At what biaxial strain in the (0001) plane is the strain normal to the plane of HfSe2 (CdI2 type) equal to 0.39 %, within 0.09 %? We settle this with optB88-vdW calculations in CP2K 2026.2. Keep in mind that the runs are limited to -1.6, -0.8, +0.8 and +1.6 %.

The first run, at +0.8 %, gives -0.41 %. The current value is too low. From physics, a crystal that is stretched in a plane usually gets thinner across it, so the search moves on to -1.6 %. The result is 0.84 %. A straight line through the last two runs reaches the target at about -0.74 %. The nearest available setting is -0.8 %, and it gives 0.41 %. That meets the target, so we stop after three runs.